For MgO (rock salt), the share of O replaced by Se was sought at which the density equalled 3.72 g/cm³ to within 0.03 g/cm³. All runs used HSE06 in VASP 6.6.1. The available runs covered 0, 25, 75 and 100 %, and nothing in between or beyond.

Run one was done at 100 % and gave 4.22 g/cm³.

The initial setting was at one end of the range, and the result was too high. All remaining candidates lay on one side of it. The next run used 25 % and gave 3.73 g/cm³. The search ended at 25 %, where 3.73 g/cm³ met the target. It required two runs in all.